For Zr2TiGeO8 (Cm), the biaxial strain in the (010) plane is varied until the mean nearest-neighbour distance comes within 0.002 Å of 1.881 Å. All runs use PBEsol in VASP. Calculations can be run at -3.6, -2.4, -1.2 and 0 % and at no other settings.

The first calculation is done at 0 %. It gives 1.891 Å. A value that is too high calls for a change of setting. It is known that stretching a crystal usually moves its atoms apart. This points to -2.4 %. With -2.4 %, the value is 1.871 Å. A linear estimate from the last two runs puts the target near -1.2 %. The run is made at -1.2 %, the closest available setting. The result is 1.881 Å. That is within the allowed distance from 1.881 Å. The search is complete.